## Tuning the density of CoCu (NiAs type) through the strain along [1-100] under uniaxial stress

Our aim is to find the strain along [1-100] under uniaxial stress at which CoCu (NiAs type) has a density of 9.35 g/cm³, within 0.01 g/cm³. To this end we carry out a series of PBEsol calculations in Quantum ESPRESSO. We should keep in mind that runs are possible only at -0.8, 0, +0.8 and +1.6 %.

We begin at 0 %, where the calculation yields 9.38 g/cm³.

So far the result is too high. Physics tells us that stretching a crystal usually lowers its density, and following that hint we move to +0.8 %, where the value comes out at 9.35 g/cm³. Since this is within the tolerance of the target, the search ends at this point.